Searching over the share of Pt replaced by Pd for a wanted lattice parameter b of CoCuPt2 (Pmmm)

At which share of Pt replaced by Pd does the lattice parameter b of CoCuPt2 (Pmmm) reach 3.634 Å, within 0.001 Å? We answer this with calculations using EAM in LAMMPS 22 Jul 2025. The runs are limited to 0, 6.25, 12.5 and 25 %.

The first run is at 12.5 %. It gives 3.629 Å.

The result is below the target. We do not yet know the direction. A second run at 0 % gives 3.634 Å. The tolerance is met. The search took two runs in total.